## Finding the biaxial strain in the (0001) plane at which GaBP2 (P3m1) reaches a target density

Target: a density of 3.486 g/cm³ ± 0.009 g/cm³ for GaBP2 (P3m1). Runs with PBE in CP2K 2026.2 vary the biaxial strain in the (0001) plane until the target is met. Runs are possible only at 0, +1, +2 and +3 %.

The first run, at 0 %, gives 3.669 g/cm³. The value so far is too high. Since stretching a crystal usually lowers its density, the next run uses +2 %. It gives 3.543 g/cm³. A straight line through the last two results puts the target at roughly +2.9 %. At +3 %, the nearest setting available, the value is 3.482 g/cm³. The result is close enough to the target of 3.486 g/cm³. The search stops here.